Goal: a uniaxial stress of -2.2 GPa for Al2GaSb3 (P3m1), within 0.2 GPa, set by strain along [0001] under uniaxial stress. All runs are PET-OMAD-S calculations in UPET 0.3.1. Permitted settings for the runs are -2.4, -1.2, +1.2 and +2.4 %. Intermediate values are not available.

The search begins at +2.4 %, with a result of 2.1 GPa. The value is too high. Since more stretching needs more tensile stress, the next run uses -1.2 %, which gives -1.1 GPa. The last two runs, joined by a straight line, meet the target at roughly -2.4 %. The next run is at -2.4 %: -2.1 GPa. The result lies within the tolerance, and no further runs are needed.